Target: a band gap of 3.646 eV (within 0.030 eV) for SiGe5N8 (I-4). The biaxial strain in the (001) plane is varied and each setting is calculated with HSE06@PBE in GPAW. Structures used here come from an earlier relaxation with PBE. The entries for this crystal cover -2, -1, 0, +1 and +2 % and no other settings.

Starting at 0 %, the run gives 3.407 eV. This is too low, and one run does not show which way to go, so a second run is made at +2 %. It gives 3.101 eV. Drawing a straight line through the last two runs puts the target near -1.6 %. The closest available setting is -2 %, which gives 3.649 eV. The result lies within the tolerance, and the search stops here.

Below is a list of all runs, in the order in which they were made.

| strain (%) | band gap (eV) |
|---|---|
| 0 | 3.407 |
| 2 | 3.101 |
| -2 | 3.649 |